Target: a minimum direct gap of 2.3 eV, within 0.2 eV, among 14 crystals that contain gallium. Candidates were calculated one by one with HSEsol in the unnamed plane-wave code. The geometries used here come from an earlier relaxation with PBE.

Known values of the mean atomic mass for the candidates are as follows.

```
candidate,mean atomic mass (u)
YScGa2N4 (Cm),41.2
GaIn2N3 (Cm),56.9
AlGaO3 (Cm),28.9
InGaZnO4 (R3m),44.8
Ga3In2N5 (R-3m),50.9
Ga4AsP3 (Amm2),55.8
Al2Ga2InSb5 (R3m),91.7
Al3Ga2Sb2As3 (R3m),68.9
Lu2AlGaO6 (R3),54.3
ScGaCu2O4 (P-3m1),38.2
ScGaO3 (R32),32.5
GaIn3O6 (R3),51.0
GaAlN2 (Cm),31.2
GaSb3As4 (R3m),91.8
```

Going by earlier results for crystals that contain gallium, candidates with a higher mean atomic mass should mostly have a smaller minimum direct gap, so the choice is made on that basis. We began with Ga3In2N5, which gives 1.8 eV. The result is below the target, so we moved to YScGa2N4, whose mean atomic mass is lower at 41.2 u. It gives 2.3 eV. This meets the target of 2.3 eV, so it is the crystal in question.